This brief seeks the biaxial strain in the (001) plane that brings the in-plane stress of NiCu5 (C2/m) to 5.3 GPa within 0.6 GPa, using LDA in CP2K 2026.2. Calculations are restricted to -2, -1, +1 and +2 %, with no values in between.

Starting at +2 % gives 6.4 GPa.

With the result too high and given that more stretching needs more tensile stress, the search moves to +1 %: 3.4 GPa.

No available setting gives 5.3 GPa within the tolerance. The neighbouring settings +1 % and +2 % bracket it, and +2 % is the closer, with 6.4 GPa. On a straight line between them, the target is reached at about +1.6 %.